### Crystals of space group Amm2 that contain platinum with a prescribed density

The target is a density of 12.00 g/cm³, within 0.30 g/cm³, among 12 crystals of space group Amm2 that contain platinum. Each candidate is calculated in turn with PBEsol, using VASP 6.6.1.

The mean atomic mass of each candidate is already known:

```
candidate,mean atomic mass (u)
YPt2Mo,144
Co2PdPt3Si3,99
YNbPt2,143
Zn3Pt10Sn3,156
ScTiPt2,121
PdPt5SiGe2,139
Fe5Co2Pd2Pt,81
FeNiCu5Pt,78
ZrPtSi4,66
TiPtSi4,59
HfPtSi4,81
Ba2AuPtAs2,136
```

Within crystals of space group Amm2 that contain platinum, earlier results link a higher mean atomic mass to a higher density in most cases, which guides the choice of candidates. A first calculation, for PdPt5SiGe2, yields 15.62 g/cm³. Too high a value calls for a lower mean atomic mass. The candidate Co2PdPt3Si3, with 99 u, is calculated next and gives 12.29 g/cm³. This is the crystal the search was looking for, found after two runs.